We seek the biaxial strain in the (100) plane at which the density of HfPtSe4 (P2/m) equals 8.622 g/cm³ to within 0.020 g/cm³. The calculations use SevenNet-0+D3(BJ) as implemented in SevenNet. Runs are limited to -2.4, -1.2, 0, +1.2 and +2.4 %, and no intermediate settings are available.

The first run, at −1.2 %, gives 8.878 g/cm³. So far the value is too high. It is known that stretching a crystal usually lowers its density. The search therefore moves to 0 %, which gives 8.797 g/cm³. A linear estimate from the last two results places the target near +2.6 %. We therefore run at +2.4 %, the closest available setting, and obtain 8.616 g/cm³. The target value is thus reached within the tolerance, and the search ends at this point.